The question is this. At what biaxial strain in the (0001) plane does the band gap of CuScO2 (P6_3/mmc) reach 2.271 eV, within 0.006 eV? We answer it with PBE calculations in VASP. The available settings are -3, -2, -1 and 0 %. No others can be run.

Run one, at 0 %, returns 2.383 eV. The first setting was the outermost one available. Its value was too high. So the remaining choices all lie on one side. We try −2 % next and obtain 2.324 eV. A straight line through the last two runs reaches the target at about −3.8 %. The nearest setting available is −3 %. It gives 2.268 eV. The result of 2.268 eV at −3 % is within tolerance. That took three runs in all.

The following table gathers the runs just described. The order is that in which they were made.

| strain (%) | band gap (eV) |
|---|---|
| 0 | 2.383 |
| −2 | 2.324 |
| −3 | 2.268 |